The aim is to find, among 15 crystals that contain potassium, one with a formation energy of −2.441 eV/atom, to within 0.090 eV/atom. The formation energy is calculated with r2SCAN in GPAW 26.7.0, one candidate at a time. Each candidate's mean atomic mass is known in advance:

| candidate | structure | mean atomic mass (u) |
|---|---|---|
| CsK2Bi | Heusler | 105.0 |
| K2SnCl6 | Fm-3m | 45.5 |
| KPb3 | R-3m | 165.2 |
| KAsTe2 | P4/mbm | 92.3 |
| KInS2 | R-3m | 54.5 |
| KGaIn2 | F-43m | 84.6 |
| KSn2Br5 | I4/mcm | 84.5 |
| K3NaFeCl6 | R-3m | 37.2 |
| Cs3KAu4 | Im-3m | 153.2 |
| KPb2 | cubic Laves | 151.2 |
| KAlMo2O8 | P-3m1 | 32.2 |
| K2TeOF4 | Cmcm | 37.2 |
| K4Ag2AsP | C2/m | 59.8 |
| K2CuPbBr6 | Fm-3m | 82.8 |
| KAsF6 | R-3 | 28.5 |

In crystals that contain potassium, as earlier results show, a higher formation energy mostly accompanies a higher mean atomic mass. The search uses this as a guide. Starting with K3NaFeCl6, the calculated formation energy is −1.866 eV/atom. That is too high. The next candidate has a lower mean atomic mass: KAsF6 (28.5 u), which gives −2.610 eV/atom. By a linear estimate, the target corresponds to a mean atomic mass of about 30.5 u. Of the remaining candidates, KAlMo2O8 is closest at 32.2 u. Its result is −2.452 eV/atom. That matches the target of −2.441 eV/atom within the tolerance, so this is the crystal looked for, found after three runs.